The question is which thickness of a film with (11-20) faces brings the mean nearest-neighbour distance of AlInSbN (P3m1) to 2.0980 Å, within 0.0010 Å. Calculations with r2SCAN in the unnamed plane-wave code answer it. The available settings are 3.9, 5.8, 7.7 and 9.7 Å. No others can be run.

Run one is at 9.7 Å. It gives 2.1089 Å.

The first setting lay at the edge of the range. The resulting value was too high. The search could only continue in one direction. It continued with 7.7 Å. The value there is 2.0976 Å.

This is within the tolerance. The search ends.